Locating the pressure that gives AlN (rock salt) a chosen mean nearest-neighbour distance

The aim is to find the pressure at which the mean nearest-neighbour distance of AlN (rock salt) reaches 2.0276 Å, to within 0.0007 Å. Calculations with SevenNet-l3i5 in SevenNet 0.13.0 are used for this. Only the following settings can be calculated: 0, 1.5, 3 and 6 GPa.

The first run, at 3 GPa, gives 2.0244 Å. So far the value is too low. It is known that pressure usually brings the atoms closer together. Accordingly, 0 GPa is tried next and gives 2.0318 Å. The straight line through the two most recent runs meets the target at about 1.7 GPa. At 1.5 GPa, the nearest setting, the result is 2.0280 Å. That is close enough to 2.0276 Å, and the search finishes here.